Finding the biaxial strain in the (001) plane that gives ZnAlGaO4 (Imma) a wanted in-plane stress

Question: at what biaxial strain in the (001) plane is the in-plane stress of ZnAlGaO4 (Imma) equal to 2.565 GPa, within 0.600 GPa? Method: PBEsol calculations with VASP 6.6.1. The choice is limited to -2.4, -1.2, +1.2 and +2.4 %, the only settings at which runs can be made.

Start with +2.4 %: the result is 5.663 GPa.

The value is too high. Since more stretching needs more tensile stress, the next setting to try is -1.2 %, which gives -3.123 GPa.

A straight line through the last two runs reaches the target at about +1.1 %. The nearest available setting is +1.2 %, which gives 2.932 GPa.

This meets the target within the tolerance, and the search ends.